**Which of the crystals of space group P6_3/mmc has the wanted density?**

The aim is to find, among 12 crystals of space group P6_3/mmc, a crystal whose density is 6.01 g/cm³ within 0.30 g/cm³. We calculate one candidate after another, using PET-OMat-S in UPET. Each candidate comes with a known mean atomic mass, as listed below.

| candidate | mean atomic mass (u) |
|---|---|
| VBe2 | 23.0 |
| PdPt2 | 165.5 |
| BaZrO3 | 55.3 |
| LiNbO2 | 33.0 |
| LiVF3 | 23.0 |
| CrFeGe | 60.2 |
| Ti3C2 | 33.5 |
| Ba3SbN | 109.6 |
| TiZn2 | 59.5 |
| Cu3Sn | 77.3 |
| ScGaO3 | 32.5 |
| Hf2InC | 121.0 |

Among crystals of space group P6_3/mmc, a higher mean atomic mass has mostly gone together with a higher density in earlier results. This helps us decide which candidate to try.

Starting with Hf2InC, we get 11.30 g/cm³.

The result is above the target, so we pick a crystal with a lower mean atomic mass. CrFeGe, at 60.2 u, gives 7.63 g/cm³.

The straight line through the last two results meets the target at a mean atomic mass of about 33.4 u, so Ti3C2, with 33.5 u, comes next. It gives 4.51 g/cm³.

Drawing a straight line through the last two points, we expect the target at a mean atomic mass of roughly 46.3 u. BaZrO3, with 55.3 u, is nearest among those left. Its result is 5.81 g/cm³.

Its value matches the target of 6.01 g/cm³ within the tolerance, so this is the crystal the search was meant to find.